# Finding the biaxial strain in the (10-10) plane at which MgZnCd2O4 (P3m1) reaches a target density

This section determines which biaxial strain in the (10-10) plane brings the density of MgZnCd2O4 (P3m1) to 5.73 g/cm³ within 0.01 g/cm³, using PBEsol in Quantum ESPRESSO. Calculations are available only at -2.4, -1.2, 0, +1.2 and +2.4 %.

The search starts at 0 %, where the result is 5.63 g/cm³. So far the value is too low. It is known that stretching a crystal usually lowers its density. The next run accordingly used -2.4 % and obtained 5.73 g/cm³. The result is close enough to 5.73 g/cm³ to lie within the tolerance, so the search stops here.